## Identification of a crystal with a given Young's modulus among crystals of space group Amm2

The question addressed was which of 10 crystals of space group Amm2 attains a Young's modulus of 268.6 GPa, within 8.0 GPa. The Young's modulus was calculated successively for single candidates, using PET-OMAD-S with UPET.

The volume per atom of each candidate is known from earlier calculations and is listed below.

```
candidate     volume per atom (Å³)
TaCuSe3                       19.8
HfTa3Si8                      14.9
AlIn2BSb2As2                  25.4
CdCu2SnTeSe3                  25.3
TaCuTe3                       24.0
TiTaAl4                       15.6
SrHfPt2                       21.5
TiSi3C4                       11.0
Nb3Zn4W3                      15.1
NbWSi3Ge                      14.2
```

In earlier results for crystals of space group Amm2, candidates with a larger volume per atom mostly showed a lower Young's modulus. The search is directed accordingly.

SrHfPt2 was calculated first, yielding a Young's modulus of 76.4 GPa. Since the last result was too low, a candidate with a smaller volume per atom was taken. For TiSi3C4 (11.0 Å³), 268.1 GPa was obtained. The target of 268.6 GPa is thus met within the tolerance, and the search is concluded after two runs.